## Going through crystals of space group Pm-3m to hit a chosen elastic constant C44

Which of these 11 crystals of space group Pm-3m has an elastic constant C44 of 126.1 GPa, within 4.0 GPa? We find out by calculating elastic constant C44 for one candidate after another with PBEsol in the unnamed plane-wave code. The table below collects the mean nearest-neighbour distance of the candidates, as found in earlier calculations.

```
candidate  mean nearest-neighbour distance (Å)
Hf3CdN4                                  2.274
Ca3NbO4                                  2.313
Sc3TiN4                                  2.196
Co3NiSi8                                 2.301
ZrV3C4                                   2.139
Ti4BN3                                   2.130
Sc3AlO                                   2.348
HfTa3C4                                  2.237
HfV3N4                                   2.106
Ca3SnO                                   2.585
Ti3CdN                                   2.239
```

So to pick the next candidate, we lean on what earlier results show for crystals of space group Pm-3m: those with a larger mean nearest-neighbour distance mostly have a lower elastic constant C44.

1. The first candidate is Sc3AlO, which gives 73.3 GPa.
2. Since the result is below the target, we pick Sc3TiN4 with its smaller mean nearest-neighbour distance of 2.196 Å. That gives 180.3 GPa.
3. The linear estimate from the last two results says mean nearest-neighbour distance should be about 2.273 Å. We take Hf3CdN4, with 2.274 Å, the closest left, and get 128.0 GPa.

This crystal fits, and the search ends after three runs.